### Finding the pressure at which BaNaAgSnSe4 (C2) reaches a target lattice parameter b

In this protocol the pressure is varied until the lattice parameter b of BaNaAgSnSe4 (C2), calculated with PBE in the unnamed code, matches 8.286 Å within 0.030 Å. The setup permits computations at 0, 1, 2 and 4 GPa, and no further settings are included in the series.

At 2 GPa, the starting point of the search, the result is 8.165 Å. As the current result is too low and pressure usually shortens the lattice parameters, the search continues on the side this indicates, with 1 GPa. That run gives 8.302 Å. The result therefore agrees with the target of 8.286 Å within the tolerance, and no further runs are needed.